For In (I4/mmm), I searched for the biaxial strain in the (110) plane that gives a product of resistivity and mean free path of 7.047 ×10⁻¹⁶ Ω m², within 0.008 ×10⁻¹⁶ Ω m². The runs used PBEsol in the unnamed plane-wave code. The runs are limited to 0, +0.5, +1 and +1.5 %.

I started at 0 %. That gives 6.933 ×10⁻¹⁶ Ω m². My first run sat at the very end of the available settings. Its value came out too low. So the search can only move in one direction. I ran +1 % next. The result is 7.069 ×10⁻¹⁶ Ω m². The target is bracketed by 0 % and +1 %. A run at +0.5 %, between the two, gives 7.048 ×10⁻¹⁶ Ω m². This one is within the tolerance. The search is finished. An interpolation between the runs places exactly 7.047 ×10⁻¹⁶ Ω m² near +0.496 %.